Using rev-vdW-DF2 in VASP, I looked for the pressure that brings the volume per atom of WMoTe2S2 (P3m1) to 20.67 Å³, to within 0.10 Å³. Keep in mind that we can run it at 0, 2, 4 and 6 GPa, and at no other setting.

Starting at 6 GPa, the result was 19.55 Å³. Up to now the value is too low. It is known that pressure lowers the volume per atom. Following that, the search moves on to 4 GPa, where the result is 20.04 Å³. The linear estimate from the two latest runs is about 1.4 GPa. At 2 GPa, the nearest setting available, the result was 20.64 Å³. This result is close enough to 20.67 Å³, so no further runs are needed. The search took three runs in total.

I have collected all of these runs in the table below, kept in the order in which they were made.

| pressure (GPa) | volume per atom (Å³) |
|---|---|
| 6 | 19.55 |
| 4 | 20.04 |
| 2 | 20.64 |